**Determining the pressure needed for a given lattice parameter c of Nb2SiC (Pmmn)**

We wish to determine the pressure that brings the lattice parameter c of Nb2SiC (Pmmn) to 7.686 Å, to within 0.008 Å. The calculations are made in UPET with PET-OMAD-S. In the present case, a calculation can be run at 0, 4, 8, 12 and 16 GPa only.

At 0 GPa, the calculated value is 7.749 Å.
The value so far is too high. We know that pressure usually shortens the lattice parameters, so the next setting to try is 4 GPa. It gives 7.703 Å.
The change went the right way but fell short. A further step, to 12 GPa, yields 7.624 Å.
Since the results at 4 GPa and 12 GPa enclose the target, the next run is at 8 GPa, between the two. The result is 7.662 Å.
At this stage we have tried the neighbouring settings 4 GPa and 8 GPa. The target of 7.686 Å lies between their results, but neither falls within the tolerance, so the search stops here. The nearest result belongs to 4 GPa and equals 7.703 Å. A linear estimate places the target at roughly 5.7 GPa.

The table below lists all the runs described above, in the order in which they were carried out.

| pressure (GPa) | c (Å) |
|---|---|
| 0 | 7.749 |
| 4 | 7.703 |
| 12 | 7.624 |
| 8 | 7.662 |